Targeting a given volume per atom within crystals that contain calcium

Among 12 crystals that contain calcium, a crystal with a volume per atom of 14.4 Å³, within 0.7 Å³, was sought. The volume per atom was calculated for one candidate at a time with r2SCAN in VASP 6.6.1. The following table lists the known mean atomic mass of each candidate.

```
candidate	mean atomic mass (u)
CaMg2N2 (P-3m1)	23.34
Ca3Ag3SbP2 (P-6)	69.73
CaSi2 (rutile)	32.08
Ca3P4 (Fdd2)	34.88
Ca2ZnO3 (P-6m2)	32.26
CaTeO4 (Cmcm)	38.61
Ca2ZnN2 (I4/mmm)	34.71
Ba3CaBr8 (Pm-3m)	90.94
CaBi3 (Cu3Au type)	166.75
Cs2CaV4O12 (P4/mmm)	36.93
CaLiN (Pnma)	20.34
CaMnO3 (P6_3/mmc)	28.60
```

Within crystals that contain calcium, earlier results link a higher mean atomic mass to a larger volume per atom in most cases. The candidates were chosen on this basis. For CaTeO4, the first candidate, the calculated volume per atom is 15.3 Å³. The result is too high. The next candidate, Ca2ZnN2, has a lower mean atomic mass (34.71 u) and gives 16.1 Å³. The result for Ca2ZnN2 moved away from the target, contrary to the rule of thumb, so the mean atomic mass alone does not determine the outcome. The search was continued. Since the value exceeds the target, CaMnO3 was taken next because of its lower mean atomic mass of 28.60 u. The result is 11.1 Å³. The result is too low. The next candidate, Ca2ZnO3, has a higher mean atomic mass (32.26 u) and gives 14.9 Å³. For Ca2ZnO3, the calculated value of 14.9 Å³ meets the target, and the search ends after four runs.